Tuning the density of Ge3N4 (P31c) through the biaxial strain in the (0001) plane

This page records a search for the biaxial strain in the (0001) plane that gives Ge3N4 (P31c) a density of 5.29 g/cm³, within 0.01 g/cm³. All runs were made with r2SCAN in the unnamed plane-wave code. Runs may be carried out at -2.4, -1.6, -0.8 and 0 %, and at no other settings.

At 0 %, a value of 5.24 g/cm³ is found in the first run. Because stretching a crystal usually lowers its density, a value that is too low indicates on which side the next setting should lie. The setting −0.8 % was taken and yielded 5.30 g/cm³. The result lies close enough to the target, and no further runs are needed. In total, two runs were made. An exact 5.29 g/cm³ would be expected at about −0.667 %, as interpolated between the runs.